It is to be determined which of 10 crystals that contain tantalum reaches a c-axis Drude plasma energy of 2.455 eV, with a tolerance of 0.100 eV. The calculations are run one candidate at a time in the unnamed code, with PBEsol. From earlier calculations, the following values of Fermi velocity are available for the candidates:

```
candidate  structure  mean Fermi velocity (×10⁵ m/s)
Ta2Mo         I4/mmm                             5.1
TaVC2          P-3m1                             3.4
TaAlCoCu        P4mm                             3.6
TaRe          P4/nmm                             3.9
TiTaCN          P3m1                             4.3
Ta2CuIr       I4/mmm                             4.5
HfTaC            R3m                             4.2
TaAlCN          P3m1                             2.6
Ta2AsP         P-6m2                             3.2
Ta2PtW        P4/mmm                             4.0
```

Among crystals that contain tantalum, a higher Fermi velocity has mostly been found together with a higher c-axis Drude plasma energy in earlier results. The choice of the next candidate was guided by this. A first calculation for TaRe yields 4.362 eV. Since the value is too high, a lower Fermi velocity is looked for. TaAlCN (2.6 ×10⁵ m/s) is chosen and gives 2.292 eV. Since the value is too low, a higher Fermi velocity is looked for. Ta2AsP (3.2 ×10⁵ m/s) is chosen and gives 2.440 eV. This crystal matches the target of 2.455 eV within the tolerance and is taken as the result of the search.